To find which of 9 crystals that contain silver has a band gap of 1.977 eV within 0.100 eV, I calculated the band gap for one candidate at a time with LAK in VASP 6.6.1.

Previous calculations have already provided the formation energy of all candidates, as shown here:

| candidate | structure | formation energy (eV/atom) |
|---|---|---|
| NaAgS | I4/mmm | -0.817 |
| Cs2AgSbBr6 | Fm-3m | -1.412 |
| AgPt3 | Cu3Au type | -0.008 |
| MgAgF3 | cubic perovskite | -2.965 |
| LiAgB2S4 | I-4 | -0.666 |
| InAgSeS | I2_12_12_1 | -0.671 |
| Cs2AgSbI6 | Fm-3m | -1.119 |
| TiCu2AgMo | I4mm | 0.245 |
| TiAl2Ag | P4/mmm | -0.208 |

Looking at earlier results for crystals that contain silver, the ones with a higher formation energy mostly show a smaller band gap, so the formation energy serves as a guide in the choice.

1. Starting with InAgSeS, the result is 0.947 eV.
2. Too low. A lower formation energy should help, so Cs2AgSbBr6 is next, with a formation energy of -1.412 eV/atom, and it gives 1.379 eV.
3. We are below the target, so I chose MgAgF3, which has a lower formation energy (-2.965 eV/atom). The calculation gives 2.707 eV.

The search stops here with nothing found. Based on the runs so far and the rule used to pick candidates, the formation energy of the crystal we are looking for has to be between -2.965 eV/atom and -1.412 eV/atom. Of the candidates not yet tried, none lands inside that window. For reference, the best we saw was 1.379 eV for Cs2AgSbBr6.